At which biaxial strain in the (001) plane does the in-plane stress of WMo2 (Fmmm) come to -3.8 GPa, within 0.7 GPa? We answer this with EAM calculations in LAMMPS 22 Jul 2025. Calculations are available only at -1.5, -0.75, +0.75 and +1.5 %.

Starting at +1.5 %, we obtain 6.8 GPa. It is known that more stretching needs more tensile stress. As the result was too high, the search moved to +0.75 % and obtained 3.5 GPa.

A straight line through the last two runs reaches the target at about -0.91 %. The nearest available setting, -0.75 %, gives -3.8 GPa. This result lies within the tolerance, which ends the search after three runs.

For reference, the table gives all runs in the sequence in which they were performed.

```
strain (%)  in-plane stress (GPa)
1.5                           6.8
0.75                          3.5
-0.75                        -3.8
```